HfC (rock salt): finding the share of Hf replaced by Nb that gives the wanted lattice parameter a

To find the share of Hf replaced by Nb at which the lattice parameter a of HfC (rock salt) comes to 4.57 Å, give or take 0.01 Å, I did a series of LDA runs in GPAW 26.7.0. I have 0, 25, 50, 75 and 100 % to choose from when setting up runs, and nothing in between.

Starting at 100 %, I get 4.42 Å.

The next run uses 75 % and gives 4.45 Å. I chose it because the first run, made at the extreme setting, gave a result that was too low, so only settings on one side were left.

That step went the right way but not far enough, so I went further, to 25 %. It gives 4.54 Å.

From a linear estimate over the last two runs, the target should be near 8 %. The nearest setting I can use is 0 %: 4.58 Å.

This lies within the tolerance, which ends the search after four runs.